Selecting from crystals that contain germanium on the basis of shear modulus

Among 11 crystals that contain germanium, the aim is to find one with a shear modulus of 49.84 GPa, within 5.00 GPa, by calculating the shear modulus with SevenNet-l3i5 in SevenNet for one candidate after another.

Listed below is the mean nearest-neighbour distance of each candidate, taken from earlier calculations.

| candidate | structure | mean nearest-neighbour distance (Å) |
|---|---|---|
| Hf2Nb2Si3Ge | Pm | 2.54 |
| NiRu5Si3Ge3 | Imm2 | 2.55 |
| Hf2SiGeO8 | C2/m | 1.88 |
| Si2GeSnO8 | Pm | 1.85 |
| GeSn2N4 | P2_1/m | 1.95 |
| Al2Co9Ge | P-3m1 | 2.52 |
| Ge3Sn3N8 | P-6 | 1.91 |
| Zn4CdGeO6 | Cm | 1.99 |
| LiPd2Ge | Heusler | 2.64 |
| Si2GeSnO8 | Cmm2 | 1.83 |
| Pt4Si3Ge5 | P-43m | 2.55 |

Among crystals that contain germanium, a larger mean nearest-neighbour distance has mostly gone with a lower shear modulus in earlier results, and this guides the search.

For Pt4Si3Ge5, the first candidate, the result is 9.99 GPa. Too low a result calls for a smaller mean nearest-neighbour distance, and Al2Co9Ge, with 2.52 Å, gives 48.24 GPa. The crystal thus meets the target within the tolerance, and the search ended.